Among 8 crystals with the bcc structure, which one has an elastic constant C12 of 135 GPa? The tolerance is 10 GPa. Candidates are calculated one after another with MACE-MPA-0 in MACE.

The volume per atom of each candidate is known from earlier calculations. The values are listed below.

```
candidate  volume per atom (Å³)
Ru                        14.46
Ti                        16.99
Cu                        12.11
Li                        20.17
Sr                        54.14
Sc                        24.55
W                         16.00
In                        27.50
```

Earlier results for crystals with the bcc structure show that those with a larger volume per atom mostly have a lower elastic constant C12. This trend guides the choice of candidates.

The calculation for Ti comes first. It yields 95 GPa. Too low, so we move to a smaller volume per atom. The candidate is Cu, at 12.11 Å³. The calculation yields 131 GPa. This matches the target of 135 GPa within the tolerance. It is the crystal that was sought.